Which of 12 crystals that contain gallium has a bulk modulus of 160.22 GPa, within 4.00 GPa? The bulk modulus is calculated with MACE-MPA-0 in MACE 0.3.16, one candidate at a time.

From previous calculations, the formation energies of the candidates are:

```
candidate     structure  formation energy (eV/atom)
AlGa3In2N6           Cm                      -0.421
Li3AlGa2O6         P31m                      -2.204
LiGaO2         P4_12_12                      -2.155
Lu2GaInO6         P-6m2                      -2.837
GaInAg2O4         P-6m2                      -1.240
Ga5InAs2N4           Cm                      -0.165
Ga3In5N8            P-4                      -0.145
Ga3B2SbAs3N3       P31m                      -0.014
TaGaN2             P3m1                      -0.473
LaYGa2O6          Fm-3m                      -2.684
GaIn5As6             Cm                      -0.255
AlGa7C2O8            P1                      -1.528
```

To choose among the candidates, we use what earlier results show for crystals that contain gallium: a higher formation energy mostly comes with a lower bulk modulus.

1. We start with Ga5InAs2N4. Its bulk modulus comes out as 77.53 GPa.
2. Too low, so a lower formation energy is wanted next. Li3AlGa2O6, with -2.204 eV/atom, gives 88.68 GPa.
3. The value falls short, so the next choice is Lu2GaInO6, with a lower formation energy of -2.837 eV/atom. It comes out at 158.49 GPa.

This crystal is the one that was looked for, so the search stops here.